For BaHfO2F2 (R3m), the pressure is sought that gives a mean nearest-neighbour distance of 2.198 Å, with a tolerance of 0.001 Å. All runs use PBE in Quantum ESPRESSO. The available settings are limited to 0, 1.5, 3 and 4.5 GPa, and each run uses one of these.

Starting at 0 GPa, the calculation yields 2.218 Å.

The current result is too high. It is known that pressure usually brings the atoms closer together, so the search moves to 1.5 GPa, where the value is 2.211 Å.

Estimate (straight line through the last two runs): about 4.3 GPa. Next run at 4.5 GPa, nearest available. Result: 2.198 Å.

With this result inside the tolerance, the search is concluded.